**Biaxial strain in the (0001) plane required for a target mean nearest-neighbour distance of Mg2Zn3S5 (R3m)**

Target: a mean nearest-neighbour distance of 2.359 Å for Mg2Zn3S5 (R3m), within 0.002 Å, set by biaxial strain in the (0001) plane. Runs use PBEsol in VASP. Calculations are available only at -3, -1.5, 0, +1.5 and +3 %.

A first run at 0 % yields 2.349 Å.

Because stretching a crystal usually moves its atoms apart, a value that is too low calls for a move to +1.5 %. That setting gives 2.359 Å.

The result is within the tolerance, so the search stops here, after two runs.